### A search among films that contain fluorine for a given ionisation energy

This search goes through 11 films that contain fluorine to find one with an ionisation energy of 5.841 eV within 0.200 eV. The calculations use PBEsol in VASP, one crystal at a time. The table below gives the band gap of the candidates, as obtained in earlier calculations.

| candidate | crystal structure | film | band gap (eV) |
|---|---|---|---|
| K2MgH2F2(001) | I4/mmm | 13.3 Å | 3.56 |
| Sc3C2F(11-20) | P-3m1 | 5.0 Å | 0.24 |
| Rb2SiF6(110) | Fm-3m | 5.9 Å | 6.68 |
| SnF2(001) | P4_12_12 | 6.2 Å | 2.87 |
| CaCdF4(11-20) | R-3m | 7.6 Å | 3.99 |
| K2SiF6(110) | Fm-3m | 8.6 Å | 6.87 |
| BaZnF4(110) | Cmc2_1 | 12.1 Å | 4.49 |
| SrPbF4(11-20) | R-3m | 4.1 Å | 5.17 |
| LiF(001) | – | 10 Å, Li at the surface | 6.95 |
| Li2TiF6(001) | P4_2/mnm | 8.9 Å | 4.67 |
| CsHClF(010) | Ima2 | 10.3 Å | 5.00 |

Earlier results for films that contain fluorine show that those with a larger band gap mostly have a higher ionisation energy. This guides the choice of the next candidate.

A first calculation, for Sc3C2F(11-20), yields 3.446 eV.

Since the value is too low, the next candidate is SnF2(001), with a larger band gap of 2.87 eV. Its result is 5.821 eV.

Since this is within the tolerance of the target, no further crystals need to be examined.